Looking through crystals that contain nitrogen for the right minimum direct gap

Among 11 crystals that contain nitrogen, we are looking for a minimum direct gap of 2.29 eV, within 0.20 eV, calculating one candidate after another with PBE in GPAW 26.7.0. For the geometry, we relied on structures relaxed earlier with r2SCAN.

Below is the mean atomic mass for every candidate, known before the search starts.

```
candidate          mean atomic mass (u)
SiGeN2O (P2_1)                    28.95
BN (zinc blende)                  12.41
MgCN2 (R-3m)                      16.08
YScAlN3 (Imm2)                    33.81
GaN (zinc blende)                 41.87
ScN (zinc blende)                 29.48
AlN (zinc blende)                 20.49
Sn3N4 (I-43d)                     58.88
NaNO2 (Imm2)                      17.25
TaN (I4_1md)                      97.48
ScAlInN3 (P3m1)                   38.13
```

Among crystals that contain nitrogen, a higher mean atomic mass has mostly gone with a smaller minimum direct gap in earlier results, so that is our guide here. The first candidate is BN, and it gives 8.85 eV. That is too high, so we moved to a crystal with a higher mean atomic mass: TaN, at 97.48 u. It gives 0.85 eV. The result is below the target, so the next pick has a lower mean atomic mass. That is Sn3N4, with 58.88 u, and it gives 0.26 eV. Contrary to the rule of thumb, Sn3N4 took us further from the target. Clearly the mean atomic mass doesn't decide everything, and the search goes on. To bring the value up to the target, we chose a crystal with a lower mean atomic mass, namely ScAlInN3 at 38.13 u. The result is 2.21 eV. So this is the crystal we were looking for, and the search ends after four runs.